**Finding the pressure that gives Ca3Au8 (Im-3m) the wanted lattice parameter a**

Using r2SCAN in VASP, we search for the pressure that gives Ca3Au8 (Im-3m) a lattice parameter a of 9.702 Å, within 0.010 Å. Calculations were possible only at 0, 1.5, 3, 4.5 and 6 GPa.

Our first run is at 0 GPa, and it comes out at 9.955 Å.

The value so far is too high. Since pressure usually shortens the lattice parameters, the next setting should lie on the side that corrects this, so we try 3 GPa, which gives 9.816 Å.

The straight line through the last two points meets the target at roughly 5.5 GPa. At 6 GPa, the closest available setting, the result is 9.705 Å.

The result is within the tolerance, so the search is complete after three runs in total.